We determine the biaxial strain in the (10-10) plane at which the band gap of Te (P3_121) reaches 0.555 eV within 0.006 eV, using HSE06+D3(BJ) calculations in VASP. All structures had been relaxed with PBE prior to these calculations. Calculations are available only at the following settings: -0.75, 0, +0.75 and +1.5 %.

An initial run at 0 % gives 0.625 eV. The result is above the target. A single run does not indicate the direction, so +0.75 % is tested next, giving 0.596 eV.

A linear fit to the two most recent results places the target near +1.81 %. At +1.5 %, the nearest setting available, the result is 0.558 eV. As this is within tolerance of the target value, no further runs are needed.